Finding the pressure that gives ZrHfO4 (Pc) a target minimum direct gap

The goal is a minimum direct gap of 4.488 eV, within 0.030 eV, for ZrHfO4 (Pc), and the setting we vary is the pressure. All runs use PBE in CP2K. Runs are only possible at the following settings: 0, 4, 8, 12 and 16 GPa.

At 0 GPa, the first calculation yields 3.877 eV. The first run used the setting at the very end of the range, and its result came out too low. That leaves only the settings on one side of it, so the next run used 4 GPa, which gave 3.921 eV. Since the last run approached the target without reaching it, we move on to 8 GPa and obtain 4.155 eV. A linear estimate based on the last two runs suggests about 13.7 GPa, so the next run is at 12 GPa, which comes out at 4.419 eV. The last step went the right way but not far enough, so the next run goes further, to 16 GPa. It gives 4.496 eV. This meets the tolerance, and the search is finished. Between the runs, the value of 4.488 eV would be hit exactly at around 15.58 GPa.